To find which of 13 films with (100) faces that contain aluminium has a work function of 4.460 eV within 0.050 eV, I calculated the candidates one by one using Quantum ESPRESSO at the PBEsol level.

For each candidate, the mean nearest-neighbour distance was already available from earlier calculations. These values are as follows.

| candidate | crystal structure | film | mean nearest-neighbour distance (Å) |
|---|---|---|---|
| V2Al5(100) | P4/mbm | 9.0 Å | 2.6156 |
| Ti3AlSi2(100) | – | 10 Å, Al at the surface | 2.4676 |
| Sc2AlIn3N6(100) | – | 10 Å, Al at the surface | 2.1125 |
| Al4Ni3Pt(100) | Cmmm | 11.6 Å | 2.4679 |
| AlCu(100) | C2/m | 5.9 Å | 2.4106 |
| Al2Ni(100) | C2/m | 6.3 Å | 2.4923 |
| Al2CoCu(100) | Pmn2_1 | 4.1 Å | 2.3852 |
| Sr2AlPd2(100) | Fdd2 | 10.2 Å | 2.7138 |
| NbAl3(100) | I4/mmm | 5.7 Å | 2.6923 |
| ScTaAl2(100) | Pmn2_1 | 3.8 Å | 2.6529 |
| NaAlGe(100) | P4/nmm | 8.3 Å | 2.7239 |
| Ti2AlCo4Ag(100) | Cmmm | 6.0 Å | 2.4058 |
| AlSb(100) | Cmcm | 8.2 Å | 2.7446 |

For films with (100) faces that contain aluminium, earlier results indicate that the work function is mostly smaller where the mean nearest-neighbour distance is larger. I chose the candidates accordingly. I began with V2Al5(100), which gave 4.252 eV. To bring the value up, I chose Al2Ni(100), whose mean nearest-neighbour distance is smaller at 2.4923 Å. Its result was 4.510 eV. That places the crystal within the tolerance, and the search among the candidates ended there.